**Finding a crystal with a given minimum direct gap among crystals of space group R3m**

The task is to find, among 8 crystals of space group R3m, a crystal whose minimum direct gap is 0.473 eV. A deviation of 0.070 eV is allowed. The calculations use HISS+SOC in the unnamed code, one crystal after another. Before these calculations, the structures had been relaxed with r2SCAN. The mean atomic mass of each candidate is already known. It is listed below.

| candidate | mean atomic mass (u) |
|---|---|
| Al7Sb3As4 | 61.0 |
| AlGa3InSb5 | 96.0 |
| AlGa4P4N | 44.4 |
| ZnO | 40.7 |
| AlGa3InP5 | 50.6 |
| AlGa3InAs5 | 72.6 |
| AlGa3InN5 | 42.1 |
| Ga3B2As5 | 60.5 |

What do earlier results tell us? For crystals of space group R3m, the minimum direct gap is mostly smaller when the mean atomic mass is higher. We pick candidates with this in mind.

First we calculate AlGa3InP5. This gives 2.317 eV.

The value exceeds the target. Next is AlGa3InSb5, with a higher mean atomic mass, namely 96.0 u. The calculation gives 0.455 eV.

The calculation for AlGa3InSb5 gives 0.455 eV, within the tolerance. The answer is AlGa3InSb5, found after two runs.